To find a crystal among 13 crystals of space group I-4 that contain oxygen whose band gap is 2.656 eV, within 0.100 eV, we run LDA calculations in GPAW 26.7.0 for one candidate at a time. These calculations start from structures previously relaxed with PBEsol.

The following table gives the known mean atomic mass for every candidate.

| candidate | mean atomic mass (u) |
|---|---|
| WMoPb2O8 | 68.5 |
| BaSrHfSnO6 | 61.8 |
| ZrHfSn2O8 | 52.9 |
| Zn4SiGeO8 | 35.0 |
| BaCaMo2O8 | 41.4 |
| BaSrHfTiO6 | 54.7 |
| ZrHfSiGeO8 | 41.5 |
| AgAuRe2O8 | 67.1 |
| Cd4SiGeO8 | 48.5 |
| NaAgRe2O8 | 52.6 |
| SiGeO4 | 27.5 |
| BeTeO4 | 33.4 |
| GaNO4 | 24.6 |

The choice is guided by a trend seen in earlier results for crystals of space group I-4 that contain oxygen: a higher mean atomic mass mostly comes with a smaller band gap.

We begin with Zn4SiGeO8, which gives 2.290 eV. Since the result is too low, we move to SiGeO4, whose mean atomic mass of 27.5 u is lower. Its result is 4.676 eV. Joining the two most recent results by a straight line, the target should lie at a mean atomic mass of roughly 33.8 u. We therefore try BeTeO4 (33.4 u) and obtain 2.699 eV. This crystal is the one we were looking for, found after three runs.